The task is to identify, among 11 single layers, a crystal whose electron affinity equals 2.8 eV within 0.1 eV. Calculations are performed with PBE in CP2K 2026.2 for one candidate at a time.

The table below gives, for each candidate, the band gap obtained in earlier calculations.

```json
[
  {"candidate": "Ge2IN", "band gap (eV)": 0.89},
  {"candidate": "In2Se3", "band gap (eV)": 0.48},
  {"candidate": "W3MoSe2S6", "band gap (eV)": 1.68},
  {"candidate": "TaRhS4", "band gap (eV)": 0.50},
  {"candidate": "CdGeI4", "band gap (eV)": 2.11},
  {"candidate": "MoSnS4", "band gap (eV)": 0.00},
  {"candidate": "CaHBr", "band gap (eV)": 4.47},
  {"candidate": "NaInI4", "band gap (eV)": 1.47},
  {"candidate": "In2ICl", "band gap (eV)": 2.02},
  {"candidate": "HgGeI4", "band gap (eV)": 1.12},
  {"candidate": "ZnGeI4", "band gap (eV)": 1.74}
]
```

Earlier results for single layers show that those with a larger band gap mostly have a smaller electron affinity, and this guides the choice of the next candidate. For Ge2IN, with which the search opens, the result is 4.5 eV. To bring the value down toward the target, a crystal with a larger band gap is chosen next: CdGeI4, at 2.11 eV, which gives 4.1 eV. Since the result lies above the target, we turn to a crystal with a larger band gap, namely CaHBr at 4.47 eV. It gives 2.8 eV. With 2.8 eV, CaHBr satisfies the target of 2.8 eV, and the search ends after three runs.